**Finding the pressure that gives TiNiGe (Pnma) a chosen lattice parameter b**

The aim is to set the pressure so that TiNiGe (Pnma) reaches a lattice parameter b of 3.67 Å, to within 0.01 Å. Calculations with PBEsol in Quantum ESPRESSO 7.5 are used for this. Calculations can be run at 0, 3, 6 and 9 GPa, and at no other setting.

The first run is at 0 GPa. It gives 3.71 Å.

The result so far is too high. Physics gives a guide here: pressure usually shortens the lattice parameters. Following it, we choose 6 GPa and obtain 3.67 Å.

This is within the tolerance, so the search ends.